Using VASP 6.6.1 with PBE, we vary the pressure for Sr2NbBiO6 (P4/mmm) until its mean nearest-neighbour distance comes to 2.2414 Å, within 0.0040 Å. Only the settings 0, 5, 10 and 20 GPa can be computed, and the search is restricted to them.

The search begins at 20 GPa, which gives 2.1594 Å. The value so far is too low. Since pressure usually brings the atoms closer together, the next run moves to 10 GPa. It gives 2.1962 Å. A linear estimate from the last two runs puts the target near -2.3 GPa. We run at 0 GPa, the closest available setting, and obtain 2.2442 Å. That meets the target of 2.2414 Å within the tolerance. The search ends after three runs.